## Tuning the density of Si7Ge (Amm2) by pressure

Runs with LDA in CP2K determine at which pressure the density of Si7Ge (Amm2) comes to 2.845 g/cm³, within 0.009 g/cm³. Runs are possible only at the following settings: 0, 1.5, 3, 4.5 and 6 GPa.

Starting at 0 GPa gives 2.821 g/cm³.
So far the result is too low, and because pressure raises the density, the search moves to 3 GPa: 2.906 g/cm³.
The last two runs, joined by a straight line, put the target at about 0.8 GPa. The run at 1.5 GPa, nearest available, gives 2.865 g/cm³.
No available setting gives 2.845 g/cm³ within the tolerance. It falls between the results for 0 GPa and 1.5 GPa, and the closer of these is 1.5 GPa, with 2.865 g/cm³. Linear interpolation suggests about 0.8 GPa.

The runs, in the order in which they were carried out, are as follows.

<table>
<tr><th>pressure (GPa)</th><th>density (g/cm³)</th></tr>
<tr><td>0</td><td>2.821</td></tr>
<tr><td>3</td><td>2.906</td></tr>
<tr><td>1.5</td><td>2.865</td></tr>
</table>